This section determines the strain along [0001] under uniaxial stress at which the volume per atom of Al3Ag2 (P-3m1) reaches 17.480 Å³, within 0.020 Å³. The question is answered by calculations with r2SCAN in the unnamed plane-wave code. Only the settings -4.5, -3, -1.5 and 0 % are accessible to calculation.

The first run, at 0 %, gives 17.626 Å³.

It is known that stretching a crystal usually gives it more volume. As the value at this stage is too high, the search proceeds to -1.5 %, which gives 17.475 Å³.

With this result the target of 17.480 Å³ is met within the tolerance, and the search is complete.